The goal is a formation energy of -1.1283 eV/atom, to within 0.0700 eV/atom, among 10 crystals of four elements. Candidates are calculated one after another with PBEsol in VASP.

Previous calculations provide the mean nearest-neighbour distance for each candidate, shown in the table.

| candidate | structure | mean nearest-neighbour distance (Å) |
|---|---|---|
| Ge4Sn2Pb3C | Imm2 | 2.58 |
| B4Sb2AsP | Cm | 2.07 |
| HfV2WN4 | P3m1 | 2.11 |
| Zr3Co3SiGe2 | P-6 | 2.52 |
| MgZn2CdO4 | Cm | 1.99 |
| ScMnCoMo | P4mm | 2.56 |
| TiAl8Cu2Rh | P422 | 2.52 |
| Na2Mg2SbP | P4mm | 2.80 |
| HfTiV2O8 | Immm | 1.94 |
| MgZn4CdO6 | C2 | 1.99 |

The mean nearest-neighbour distance serves as a guide here, since earlier results for crystals of four elements show that a larger mean nearest-neighbour distance mostly comes with a higher formation energy.

The calculation for TiAl8Cu2Rh, the first candidate, yields -0.2373 eV/atom. Above the target. Next is HfV2WN4, whose mean nearest-neighbour distance is smaller at 2.11 Å, with a result of -1.1321 eV/atom. This crystal is the one sought, and the search ends here.